We want to know the thickness of a film with (11-20) faces at which AlGa2SbAs2 (P3m1) has an ionisation energy of 5.23 eV, to within 0.02 eV. The runs below were done with r2SCAN in the unnamed code. Calculations are available only at the following settings: 4.1, 6.2, 8.2 and 10.3 Å.

The first run, at 8.2 Å, gives 5.14 eV.

Too low. Since one point says nothing about the direction, we make a second run at 6.2 Å, which gives 5.23 eV.

With this result the target of 5.23 eV is met, and the search ends.